Finding the biaxial strain in the (010) plane that gives TaNbAsP (Imm2) a chosen mean nearest-neighbour distance

For TaNbAsP (Imm2), a mean nearest-neighbour distance of 2.548 Å is targeted, with a tolerance of 0.003 Å. The biaxial strain in the (010) plane is varied, and each setting is calculated with PET-OMat-S in UPET. Runs could be carried out at -3, -1.5, 0, +1.5 and +3 % and at no other setting.

A first calculation is made at 0 %. It yields 2.561 Å. The value obtained so far was too high. It is known that stretching a crystal usually moves its atoms apart. The next run therefore used -3 %, on the side this points to. It gave 2.536 Å. A linear estimate puts the target at roughly -1.6 %. The nearest setting, -1.5 %, gives 2.548 Å. With this result, the target of 2.548 Å is met within the tolerance. The search is complete.

The runs described above are summarised below in chronological order.

| strain (%) | mean nearest-neighbour distance (Å) |
|---|---|
| 0 | 2.561 |
| -3 | 2.536 |
| -1.5 | 2.548 |